**Finding the strain along [010] under uniaxial stress that gives Cd4TeSe2S (Pm) a target minimum direct gap**

At which strain along [010] under uniaxial stress does the minimum direct gap of Cd4TeSe2S (Pm) reach 0.301 eV, within 0.006 eV? This is answered here by calculations with PBE in GPAW 26.7.0. For reference, the available settings are -1.5, -0.75, 0, +0.75 and +1.5 %, and no others.

Starting at 0 %, the calculation gives 0.241 eV.

The first value falls short of the target. A second run at +1.5 % shows the direction of change and gives 0.301 eV. The result meets the target within the tolerance, which ends the search after two runs.